The aim was to find the biaxial strain in the (001) plane at which the mean nearest-neighbour distance of FeCoNiPt (Pmmm) reached 2.553 Å, within 0.003 Å. This was answered with PBEsol calculations in VASP 6.6.1. Only the settings -1, -0.5, 0, +0.5 and +1 % were available for the runs.

At 0 %, the first run gave 2.543 Å. The next setting, +0.5 %, was chosen on the side indicated by the fact that stretching a crystal usually moves its atoms apart, as the value so far was too low. It gave 2.555 Å. With this the target was reached within the tolerance. The search took two runs in total.